We ask which of 16 crystals of four elements has a bulk modulus of 43.43 GPa, within 6.00 GPa. The bulk modulus is calculated with SevenNet-0+D3(BJ) in SevenNet, one candidate at a time.

Earlier calculations give the formation energy of each candidate, as listed in the following table.

```
candidate   structure  formation energy (eV/atom)
HfTi2SiO8        C2/m                     -3.0893
YScAl2O6       P2_1/c                     -3.2123
MgCdGe2As4        I-4                     -0.1526
Al4TeSe2S        P3m1                     -0.6008
SrHf2PbO6        Imm2                     -3.1033
GeSn3Se7S          Pm                     -0.3893
LaYZr2O7         Imma                     -3.5303
LaY2ScO6           R3                     -3.5784
ZnGa2SiAs4      I-42m                     -0.2309
Ga4GeSb2Te       Fmm2                     -0.1015
ZrHf2Se4S2         Cm                     -1.4609
Cu2WP2Cl2        Fmm2                     -0.0669
Ba2HfPbO6      P4/mmm                     -2.6658
MgHf2ZnO6          R3                     -2.9886
BiSbS2I2       Pmn2_1                     -0.6138
Sr2ZnTeO6        C2/m                     -2.1473
```

Among crystals of four elements, a higher formation energy has mostly gone together with a lower bulk modulus in earlier results, and the search makes use of this.

The first candidate is ZnGa2SiAs4, and its bulk modulus comes out as 64.06 GPa. Since the value is too high, we move to a crystal with a higher formation energy, namely Cu2WP2Cl2 at -0.0669 eV/atom. Its result is 23.72 GPa. This is too low, so a crystal with a lower formation energy is chosen next: MgCdGe2As4, with a formation energy of -0.1526 eV/atom. It gives 57.06 GPa. As the value is too high, the next candidate should have a higher formation energy. For Ga4GeSb2Te, with -0.1015 eV/atom, the calculation gives 41.18 GPa. The search thus ends with this crystal, which matches the target of 43.43 GPa within the tolerance. In total it took four runs.